To find at which biaxial strain in the (0001) plane the mean nearest-neighbour distance of Si3N4 (P6_3/m) comes to 1.7560 Å, within 0.0010 Å, we ran calculations with PBE in the unnamed code. The available settings are limited to -1.5, -0.75, 0, +0.75 and +1.5 %, and no runs are possible between or beyond them.

At 0 %, the first calculation gives 1.7450 Å.

The value so far is too low. Since stretching a crystal usually moves its atoms apart, the next run moves to +0.75 %, which gives 1.7522 Å.

That step was in the right direction but too short. We go further, to +1.5 %, which gives 1.7567 Å.

That result is close enough to 1.7560 Å, and the search stops.